Setting the mean nearest-neighbour distance of Ta3Pt5W2 (P4/mmm) through the biaxial strain in the (001) plane

For Ta3Pt5W2 (P4/mmm), the aim is to find the biaxial strain in the (001) plane at which the mean nearest-neighbour distance becomes 2.7635 Å, within 0.0030 Å. This was done with PBE+rVV10L, using VASP. I should say that runs are possible at -2.25, -1.5, -0.75 and 0 % and at nothing in between.

Starting at 0 %, the result was 2.7849 Å. The value so far is too high. Since stretching a crystal usually moves its atoms apart, the next setting belongs on the side that corrects this, so I tried -0.75 %, which gives 2.7639 Å. This result is close enough to 2.7635 Å, so no further runs are needed. The search took two runs in total.